I looked for the biaxial strain in the (0001) plane at which TaWTe2Se2 (P3m1) has a volume per atom of 22.517 Å³, allowing 0.050 Å³ either way, using PBE+D3(BJ) in GPAW. Please keep in mind that the runs are restricted to -1.5, -0.75, 0, +0.75 and +1.5 %.

The starting point was −0.75 %, where the result was 22.255 Å³. With the result too low, I relied on the fact that stretching a crystal usually gives it more volume. That points towards +0.75 %, which gave 22.723 Å³. A linear estimate from the last two runs places the target at about +0.09 %. I ran the nearest available setting, 0 %, and obtained 22.494 Å³. With this result the target is met within the tolerance, after three runs.